**Selecting from films that contain molybdenum by surface energy**

We search 12 films that contain molybdenum for one with a surface energy of 1.2 J/m² to within 0.1 J/m². Candidates are calculated one after another using PET-OMAD-S in UPET 0.3.1. For each candidate, the mean nearest-neighbour distance from earlier calculations is given in the table below.

| candidate | crystal structure | film | mean nearest-neighbour distance (Å) |
|---|---|---|---|
| ZrAlMoN3(110) | I4mm | 6.5 Å | 2.03 |
| TaMo2SbN2(110) | P4mm | 6.5 Å | 2.05 |
| W4Mo(010) | Fmmm | 6.7 Å | 2.67 |
| TiMoC(100) | I-4m2 | 8.5 Å | 2.03 |
| VMo3(010) | Cmmm | 6.6 Å | 2.61 |
| W2Mo(10-10) | CdI2 type | 11.6 Å | 2.62 |
| HfMoSi(001) | Pnma | 8.1 Å | 2.56 |
| AlMo(100) | Cmmm | 9.9 Å | 2.63 |
| Ta2WMo2(010) | Fmmm | 6.9 Å | 2.71 |
| NbMo(100) | Cmmm | 8.1 Å | 2.67 |
| WMoSi4(100) | C2/m | 7.8 Å | 2.54 |
| WMoC(11-20) | P3m1 | 6.1 Å | 2.05 |

Among films that contain molybdenum, a larger mean nearest-neighbour distance has mostly gone together with a higher surface energy in earlier results, and the choice of candidates is guided by this. Starting with W4Mo(010), we obtain a surface energy of 3.4 J/m². The result lies above the target. Moving to a smaller mean nearest-neighbour distance, we calculate ZrAlMoN3(110) (mean nearest-neighbour distance 2.03 Å) and find 1.3 J/m². This value agrees with the target of 1.2 J/m² within the tolerance, so this crystal is the one looked for.